Finding the pressure that gives Pb2SeS (P4/mmm) a target mean nearest-neighbour distance

Calculations with PBEsol in VASP are used to find the pressure at which Pb2SeS (P4/mmm) has a mean nearest-neighbour distance of 2.9540 Å, within 0.0030 Å. Runs are available only at the following settings: 0, 1, 2, 3 and 4 GPa.

The search starts at 4 GPa, where the result is 2.9414 Å. The result is too low, and because pressure usually brings the atoms closer together, the search moves to 2 GPa. This run gives 2.9696 Å. The linear estimate from the last two runs is about 3.1 GPa. The run at 3 GPa, the closest available setting, gives 2.9550 Å. That lies within the tolerance, which ends the search.